Which of 8 crystals of space group R-3 that contain tin has a volume per atom of 19.09 Å³, within 0.30 Å³? The volume per atom is calculated with PBEsol in SIESTA, one candidate at a time. The table gives the known mean atomic mass of every candidate.

| candidate | mean atomic mass (u) |
|---|---|
| Li8SnO6 | 18.01 |
| MgSnO3 | 38.20 |
| Cu5AgSn6 | 94.82 |
| ZnSnO3 | 46.42 |
| NiCu5Sn6 | 90.72 |
| SiSn3O8 | 42.68 |
| CoCu5Sn6 | 90.74 |
| FeCu5Sn6 | 90.49 |

Earlier results for crystals of space group R-3 that contain tin show that those with a higher mean atomic mass mostly have a larger volume per atom. This guides the choice of candidates.

1. First run: MgSnO3, giving 11.62 Å³.
2. Since that is too low, Cu5AgSn6, with a higher mean atomic mass of 94.82 u, is next. Result: 19.06 Å³.

This is the crystal that was looked for. Total: two runs.